Using PBEsol in the unnamed plane-wave code, I calculated the ionisation energy for one candidate at a time, to find which of 11 films with (11-20) faces reaches 6.627 eV within 0.080 eV. As a starting point, here are the mean nearest-neighbour distances of the candidates from earlier calculations.

| candidate | crystal structure | film | mean nearest-neighbour distance (Å) |
|---|---|---|---|
| GaInSbAs(11-20) | R3m | 4.3 Å | 2.52 |
| Ga2PN(11-20) | P3m1 | 5.3 Å | 2.00 |
| RbBrO3(11-20) | R3m | 12.3 Å | 1.92 |
| Zn4CdS5(11-20) | R3m | 3.8 Å | 2.26 |
| GaSb(11-20) | wurtzite | 10.8 Å | 2.63 |
| Al2Ga3As5(11-20) | R3m | 6.0 Å | 2.44 |
| BaAgP(11-20) | P6_3/mmc | 4.4 Å | 2.67 |
| ZnCdSeS(11-20) | R3m | 10.0 Å | 2.39 |
| AlGaBi2(11-20) | P3m1 | 6.7 Å | 2.73 |
| GaInF6(11-20) | R-3 | 7.8 Å | 1.88 |
| Pb5TeSeS3(11-20) | R3m | 8.6 Å | 2.78 |

In earlier results for films with (11-20) faces, the mean nearest-neighbour distances and ionisation energies mostly move in opposite directions, a larger mean nearest-neighbour distance going with a lower ionisation energy. I used this when choosing among the candidates. The search began with Ga2PN(11-20), which gave 5.424 eV. This value is too low. A smaller mean nearest-neighbour distance was called for, so I chose GaInF6(11-20), at 1.88 Å, which gave 9.715 eV. The last two results, taken on a straight line, point to a mean nearest-neighbour distance of about 1.97 Å. With 1.92 Å, RbBrO3(11-20) comes nearest of the remaining candidates, and its result was 6.606 eV. This is the crystal sought. The search took three runs in total.